**Target density of SrTi2PbO6 (Fm-3m): determination of the strain along [111] under uniaxial stress**

At which strain along [111] under uniaxial stress does the density of SrTi2PbO6 (Fm-3m) reach 6.554 g/cm³, within 0.005 g/cm³? Calculations with PBE in VASP answer this. Runs can be performed at -1.5, -0.75, 0, +0.75 and +1.5 % and at no other setting.

First run: 0 %, with 6.527 g/cm³.

The current value is too low. It is known that stretching a crystal usually lowers its density, so the search moves to −0.75 % and obtains 6.552 g/cm³. This meets the target within the tolerance, and no further runs are needed.